For HfN (rock salt), we search for the biaxial strain in the (001) plane that yields a volume per atom of 11.14 Å³ within 0.02 Å³, running r2SCAN calculations in the unnamed plane-wave code. Only the settings -2.4, -1.6, -0.8 and 0 % enter the calculations, so the answer must come from among them.

At -1.6 %, the first calculation yields 11.29 Å³.

The current result is too high, and stretching a crystal usually gives it more volume. The next run therefore uses -2.4 % and yields 11.14 Å³. The value now falls within the tolerance, which ends the search after two runs.